The question is at which biaxial strain in the (110) plane the density of MnFeNi6 (P4/mmm) reaches 8.67 g/cm³, within 0.02 g/cm³. Calculations with PBEsol in VASP answer it. Calculations are available only at 0, +1.2, +2.4 and +3.6 %.

The first run, at 0 %, gives 8.96 g/cm³. Since stretching a crystal usually lowers its density and the present value is too high, +1.2 % is the natural next setting. It yields 8.82 g/cm³. A straight line through the last two runs reaches the target at about +2.5 %. The nearest available setting, +2.4 %, gives 8.67 g/cm³. The result meets the target of 8.67 g/cm³ within the tolerance, so the search stops here.